We sought the biaxial strain in the (10-10) plane at which the minimum direct gap of ZnAlAsS (R3m) reached 0.93 eV to within 0.02 eV, using PBEsol calculations in SIESTA. The available runs covered 0, +1, +2 and +3 % and no other settings.

We started at 0 %, which gave 1.35 eV. Because the first run, at an extreme setting, already gave a value that was too high, the search could only move in one direction. +2 % came next and gave 1.07 eV. From a straight line through the last two points, the target lay at about +3.0 %. The run at +3 %, the nearest setting, gave 0.92 eV. The value was within the tolerance, which ended the search.